### Tuning the mean nearest-neighbour distance of Sn4Pb2Se3S3 (Pm) by strain along [001] under uniaxial stress

At which strain along [001] under uniaxial stress does the mean nearest-neighbour distance of Sn4Pb2Se3S3 (Pm) come to 2.910 Å, within 0.001 Å? We answer this with PET-OMat-S calculations in UPET. Runs are available at -1.5, -1, -0.5 and 0 % and at no other setting.

A first calculation at 0 % gives 2.897 Å. Because the first run sits at an extreme setting and falls short of the target, every remaining candidate lies on one side of it. The next run uses -0.5 % and yields 2.900 Å.

The value moves toward the target without reaching it, so the next run goes further, to -1 %, and yields 2.903 Å. The step helps but not enough. A run further on, at -1.5 %, returns 2.910 Å. This is within the tolerance, so the search ends.